Which pressure gives SrTiO3 (Amm2) a change in volume per atom of -1.65 %, within 0.10 %? Calculations with PET-MAD-S 1.6+D3(BJ), carried out in UPET, settle this. No settings other than 1.5, 3, 4.5 and 6 GPa can be run.

The search begins at 1.5 GPa, which yields -0.87 %. The opening run, at an outermost setting, returned a value above the target. All remaining candidates lie on one side of it. The search continues with 3 GPa, which gives -1.64 %. This lies within the tolerance of the target, and the search ends.